**Tuning the mean nearest-neighbour distance of Ge (diamond) by biaxial strain in the (001) plane**

The task is to determine the biaxial strain in the (001) plane that brings the mean nearest-neighbour distance of Ge (diamond) to 2.4365 Å, allowing a deviation of 0.0020 Å. Each run is a PBEsol calculation in VASP. Consider only -2, -1, 0, +1 and +2 %, since runs at any other setting are not possible here.

We begin at 0 % and obtain 2.4563 Å. The current result is too high. It is known that stretching a crystal usually moves its atoms apart. The search therefore moves to -2 %, which gives 2.4362 Å. Since this agrees with the target 2.4365 Å within the tolerance, the search stops here.